# The elastic constant C12 of crystals of the CsCl type: locating a target value

Calculations with optB88-vdW in VASP are used to search 8 crystals of the CsCl type for one with an elastic constant C12 of 146.73 GPa, within 4.00 GPa. Only one candidate is calculated at a time. The mean nearest-neighbour distance of each candidate is known from earlier calculations and is listed in the table below.

```
candidate  mean nearest-neighbour distance (Å)
AlRh                                    2.5987
MnRh                                    2.6189
ScCu                                    2.8065
ScCd                                    3.0471
FeRh                                    2.5981
MgAg                                    2.8683
MgAu                                    2.8501
ScAl                                    2.9190
```

Earlier results for crystals of the CsCl type show a tendency for a larger mean nearest-neighbour distance to go with a lower elastic constant C12, and this tendency guides the search.

For AlRh, taken first, the elastic constant C12 comes out as 152.03 GPa. As the result is too high, MnRh is taken next, its mean nearest-neighbour distance of 2.6189 Å being larger. The calculation gives 148.48 GPa. This crystal meets the target within the tolerance, and no further candidates are examined after two runs.